## Tuning the volume per atom of ZrSi (NiAs type) by biaxial strain in the (0001) plane

This section finds the biaxial strain in the (0001) plane at which the volume per atom of ZrSi (NiAs type) comes to 19.98 Å³, within 0.04 Å³, using calculations with PBEsol in VASP. Calculations are available only at -1.6, -0.8, 0, +0.8 and +1.6 %.

Starting at -1.6 %, the result is 19.74 Å³. The value found up to this point is too low. Stretching a crystal usually gives it more volume, so the search moves to 0 %, where the result is 20.09 Å³. On a straight line through the last two runs, the target falls at roughly -0.50 %. The next run is therefore at -0.8 %, which gives 19.91 Å³. Neither -0.8 % nor 0 % gives a result within the tolerance, even though they are neighbours and the target of 19.98 Å³ lies between their results. The closer one is -0.8 %, at 19.91 Å³. A straight-line estimate puts the target at about -0.49 %.